**Finding the share of Pd replaced by Ni that gives CuPd2Sn (Pmmm) a chosen formation energy**

Runs with PBEsol in the unnamed code are used to find the share of Pd replaced by Ni that brings the formation energy of CuPd2Sn (Pmmm) to -0.3710 eV/atom, within 0.0100 eV/atom. The choice is limited to 0, 25, 62.5, 87.5 and 100 %, since runs are possible only there.

The first run, at 62.5 %, gives -0.1991 eV/atom.

A second run is needed to find the direction, as the value is too high. At 0 % it gives -0.3680 eV/atom. The result is within the tolerance, and no further run is needed.